Search among 10 crystals of space group Cmmm that contain rhodium for a density of states near the Fermi level of 0.36 states/eV per atom within 0.05 states/eV per atom, calculating one candidate at a time with PBEsol in Quantum ESPRESSO. Each candidate with its known mean atomic mass:

| candidate | mean atomic mass (u) |
|---|---|
| RhWS2O2 | 63.8 |
| Zr3Cu2Rh | 83.9 |
| RhRu | 102.0 |
| Al4CuRh | 45.7 |
| Pt3Rh | 172.0 |
| Al4NiPt2Rh | 82.5 |
| PtRhO4 | 60.3 |
| CuRh | 83.2 |
| Fe2CoRh | 68.4 |
| YRhRu2Si2 | 75.0 |

For crystals of space group Cmmm that contain rhodium, earlier results link a higher mean atomic mass mostly to a higher density of states near the Fermi level, which guides the next choice. RhRu first: 1.71 states/eV per atom. This is too high, so a crystal with a lower mean atomic mass is taken next: Al4CuRh, whose mean atomic mass is 45.7 u. It gives 0.40 states/eV per atom. This crystal meets the target of 0.36 states/eV per atom within tolerance. Search ends.